**Finding the shear strain between [11-20] and [0001] at which Nb2C (CdI2 type) reaches a chosen Fermi velocity**

The task in this exercise is to find the shear strain between [11-20] and [0001] that brings the Fermi velocity of Nb2C (CdI2 type) to 3.00 ×10⁵ m/s, to within 0.01 ×10⁵ m/s, using PBE as implemented in Quantum ESPRESSO 7.5. Calculations are available only at the following settings: 0, +0.75, +1.5 and +2.25 %.

At 0 %, the first result is 2.98 ×10⁵ m/s.

Since the opening run sat at an end of the available settings and fell short of the target, the search can move in one direction only. The next candidate is +0.75 %, which yields 3.00 ×10⁵ m/s. We have reached the target of 3.00 ×10⁵ m/s within the tolerance, so we stop.